## The band gap of AlGa5As6 (Cm) as a function of biaxial strain in the (001) plane: work so far

For AlGa5As6 (Cm), the task is to tune the biaxial strain in the (001) plane until the band gap is 1.13 eV, within 0.01 eV. Each setting is calculated with HSE06@PBE in GPAW 26.7.0. The crystal structures were relaxed beforehand with PBE, a different method from the one used for these values. Only the settings -1.5, -0.75, 0 and +0.75 % are available for runs.

The first run, at 0 %, gives 1.06 eV.

That is too low, and one run does not tell us which way to go, so we made a second run at -0.75 %. It gives 1.13 eV. This lies close enough to the target value of 1.13 eV, so no further runs are needed.